**Finding the biaxial strain in the (100) plane that gives In3Au2Pd (Cmmm) a chosen mean nearest-neighbour distance**

For In3Au2Pd (Cmmm) I look for the biaxial strain in the (100) plane at which the mean nearest-neighbour distance comes to 2.7525 Å, within 0.0008 Å, using r2SCAN calculations in VASP. Runs are possible at -3, -2, -1 and 0 %, and at no other settings.

At 0 % I obtain 2.7577 Å. So far the result is too high, and I know that stretching a crystal usually moves its atoms apart. That points me to -1 %. It gives 2.7548 Å. If the value changed linearly, the target would be reached at about -1.8 %. The closest available setting is -2 %. It gives 2.7529 Å. This is close enough to the target of 2.7525 Å, and the search ends after three runs.